## Searching crystals of space group P4/mmm for a wanted value of volume per atom

We searched among 10 crystals of space group P4/mmm for one with a volume per atom of 12.54 Å³, within 0.30 Å³, calculating the volume per atom of one candidate at a time with MACE-MPA-0 in MACE. The known mean atomic mass of each candidate is given below.

```
candidate  mean atomic mass (u)
Ba2TiPbO6                 62.57
LaGeB12                   24.38
RbLaSn2O6                 55.78
CuAu                     130.26
Ba2ZrTiO6                 50.97
Sr2TiZnO6                 38.45
Ba2SO                     80.68
Ti2SnPbS6                 61.40
DyYN2                     69.86
LiZr2BiO6                 49.44
```

Among crystals of space group P4/mmm, earlier results showed that the volume per atom was mostly larger where the mean atomic mass was higher. The search followed this trend.

1. For the first candidate, Ba2SO, the calculation gave 28.32 Å³.
2. Being too high, the result led to the choice of LaGeB12, a crystal with a lower mean atomic mass of 24.38 u, which yielded 10.28 Å³.
3. According to a straight line through the two latest points, the target corresponded to a mean atomic mass near 31.43 u. We chose Sr2TiZnO6, whose mean atomic mass of 38.45 u came closest, and obtained 12.51 Å³.

The result was within the tolerance of the target, which identified this crystal as the one sought.